# Target volume per atom for Ni (hcp): a search over biaxial strain in the (0001) plane

Using VASP with PBEsol, the search determines the biaxial strain in the (0001) plane at which the volume per atom of Ni (hcp) equals 10.78 Å³, within a tolerance of 0.03 Å³. Calculations are limited to a fixed set of settings, namely -1.5, 0, +1.5 and +3 %.

A first calculation at 0 % yields 10.41 Å³. It is known that stretching a crystal usually gives it more volume. With the value so far too low, the workflow continues on the side this indicates and calculates +1.5 %, which yields 10.60 Å³. Drawing a straight line through the two most recent results puts the target near +2.9 %, so the next run uses the closest available setting, +3 %, and obtains 10.79 Å³. With this, the target of 10.78 Å³ is met within the tolerance, and no further runs are needed.